This search fixes the thickness of a film with (110) faces for which CdO (zinc blende) reaches a mean nearest-neighbour distance of 2.1583 Å, give or take 0.0020 Å. Calculations: PET-OMat-S, UPET. We can run the calculations only at 5.5, 7.3, 9.1 and 10.9 Å.

Starting point 9.1 Å. Result: 2.1731 Å.

The result lies above the target. To find out which way to go, we run at 10.9 Å and get 2.1797 Å.

After a step the wrong way, we try the other side at 7.3 Å, which gives 2.1572 Å.

This is within the tolerance, so the search stops here.